Volume per atom of AlIn3As2P2 (R3m) and the strain along [1-100] under uniaxial stress required for a given value

Which strain along [1-100] under uniaxial stress gives AlIn3As2P2 (R3m) a volume per atom of 26.24 Å³, to a tolerance of 0.02 Å³? Runs with PBE in VASP settle the question. Runs can be performed only at -1.5, -0.75, 0, +0.75 and +1.5 %.

The search begins at 0 %, which gives 26.44 Å³. Given that stretching a crystal usually gives it more volume, a value that is too high points towards −0.75 %. The run at that setting gives 26.35 Å³. Linear estimation from the last two runs suggests −1.67 %. Taking the nearest available setting, −1.5 %, one obtains 26.25 Å³. That result lies within the tolerance, and the search is complete.